Dependence of the density of ZrC (zinc blende) on share of Zr replaced by Sn

A target density of 6.1 g/cm³ for ZrC (zinc blende), within 0.1 g/cm³, is approached by varying the share of Zr replaced by Sn, with each run computed using PBE in SIESTA 5.4.2. The accessible settings were limited to 0, 25, 50, 75 and 100 %, and no intermediate values were considered.

At 50 %, a value of 5.8 g/cm³ is obtained. Since the value is too low and its dependence on the setting is not yet known, a run at 75 % is added, giving 6.1 g/cm³. With this value, the target of 6.1 g/cm³ is reached within the tolerance after two runs, and the search was stopped.